Picking a crystal from crystals of space group I-42d by its effective hole mass

Which of 8 crystals of space group I-42d has an effective hole mass of 0.94 mₑ, within 0.04 mₑ? We calculate the effective hole mass one candidate at a time with LDA in VASP 6.6.1.

From earlier calculations, the band gap of each candidate is already known:

```
candidate	band gap (eV)
B2SeC	0.58
CaTiN2	2.53
MgSiP2	1.13
MgSiAs2	1.05
B2CS	1.20
TiCdN2	1.70
AgPN2	2.11
MgSiN2	3.37
```

The choice is guided by earlier results for crystals of space group I-42d, where a larger band gap mostly went along with a larger effective hole mass.

1. We start with MgSiP2. Its effective hole mass comes out as 0.34 mₑ.
2. That's too low, so next is a crystal with a larger band gap: AgPN2, at 2.11 eV. It gives 1.30 mₑ.
3. A straight line through the last two results puts the target at a band gap of about 1.74 eV. Of the remaining candidates, TiCdN2 comes closest, with 1.70 eV, and gives 0.88 mₑ.

The search comes up empty this time. Every result so far, together with the rule we followed, points to a band gap between 1.70 eV and 2.11 eV for the wanted crystal. Yet no untried candidate has a value in that window. TiCdN2 came closest, with 0.88 mₑ.